Screening crystals that contain silicon for a given minimum direct gap

The minimum direct gap of 13 crystals that contain silicon is calculated one candidate after another with LDA in FLEUR, until one is within 0.1 eV of 0.6 eV. The calculations used crystal structures relaxed with PBEsol.

For all candidates the mean atomic mass is known in advance. The values are:

```
candidate  structure  mean atomic mass (u)
TiSiO4          Cmmm                  23.3
HfSi5N8        F-43m                  30.8
Si3N4         P6_3/m                  20.0
Si2GeN4         Imma                  26.4
BeSiN2         I-42d                  16.3
Si3PbC4         P3m1                  42.4
SiGe3          P-4m2                  61.5
MgSiO3           R-3                  20.1
BaAlSiH         P3m1                  48.4
ZrSi5N8        F-43m                  24.6
Ca2TiSiO6     P4/mmm                  25.2
GeSiC2           R3m                  31.2
HfSiC2        P6_3mc                  57.6
```

The choice was guided by earlier results for crystals that contain silicon, in which a higher mean atomic mass mostly comes with a smaller minimum direct gap.

1. Starting with GeSiC2, the calculated minimum direct gap is 2.7 eV.
2. Too high a value calls for a higher mean atomic mass. The next candidate, BaAlSiH with 48.4 u, gives 1.2 eV.
3. A straight line through the last two results puts the target at a mean atomic mass of about 55.3 u. Of the candidates left, HfSiC2 comes nearest, with 57.6 u, and it gives 1.0 eV.
4. The value is above the target, and SiGe3, with a higher mean atomic mass of 61.5 u, is tried next. It gives 0.5 eV.

Since the result agrees with 0.6 eV, this crystal is the one that was looked for.